## Search over strain along [0001] under uniaxial stress for a set density in Ti (P6/mmm)

The target is a density of 4.747 g/cm³ for Ti (P6/mmm), with a tolerance of 0.004 g/cm³. The setting varied is strain along [0001] under uniaxial stress. Each run is an SCAN calculation in GPAW. Only -1.5, -0.75, 0, +0.75 and +1.5 % can be used as settings.

At +0.75 %, the first result is 4.679 g/cm³.

A value that is too low calls for a change of setting. It is known that stretching a crystal usually lowers its density. This points to −0.75 %. With −0.75 %, the value is 4.724 g/cm³.

A straight line through the last two runs reaches the target at about −1.52 %. The nearest available setting is −1.5 %. It gives 4.747 g/cm³.

That is within the allowed distance from 4.747 g/cm³. The search is complete.